This search looks for a crystal with a Fermi velocity of 10.89 ×10⁵ m/s, within 0.40 ×10⁵ m/s, among 11 crystals that contain copper. The Fermi velocity is calculated with SCAN in GPAW, one candidate at a time. The crystal structures were relaxed beforehand with r2SCAN.

The table below gives the known mean atomic mass of each candidate.

```
candidate         mean atomic mass (u)
AlCu (R-3m)                       45.3
LaCu2 (P6/mmm)                    88.7
TiTaCuRu (P4mm)                   98.4
CuPtMo2 (P4mm)                   112.6
MgCuPI (Pmm2)                     61.4
CuRuMo2 (P4mm)                    89.1
Al2Cu (P4/mmm)                    39.2
TiCu (WC type)                    55.7
Al2Cu (I4/mmm)                    39.2
AlCu3 (Fm-3m)                     54.4
CuSe (rock salt)                  71.3
```

Earlier results cover crystals that contain copper. They show that a higher mean atomic mass mostly comes with a lower Fermi velocity. The workflow uses this to pick candidates.

The search begins with TiCu, which gives a Fermi velocity of 2.89 ×10⁵ m/s. The value falls short of the target. A crystal with a lower mean atomic mass is chosen next: Al2Cu (P4/mmm), at 39.2 u. It gives 10.76 ×10⁵ m/s. This crystal is the one that was looked for. The search ends here.